The strain along [0001] under uniaxial stress is adjusted until the volume per atom of Al2Cu4Pt (R3m) lies within 0.01 Å³ of 13.49 Å³. Each run uses EAM as implemented in LAMMPS 22 Jul 2025. The calculations are available only at the following settings: -1.6, -0.8, 0, +0.8 and +1.6 %.

A first calculation is made at 0 %. It yields 13.44 Å³. The value obtained so far was too low. It is known that stretching a crystal usually gives it more volume. The next run therefore used +1.6 %, on the side this points to. It gave 13.54 Å³.

A linear estimate puts the target at roughly +0.80 %. The nearest setting, +0.8 %, gives 13.49 Å³. The result meets the target of 13.49 Å³ within the tolerance. No further run is needed, and the search ends after three runs.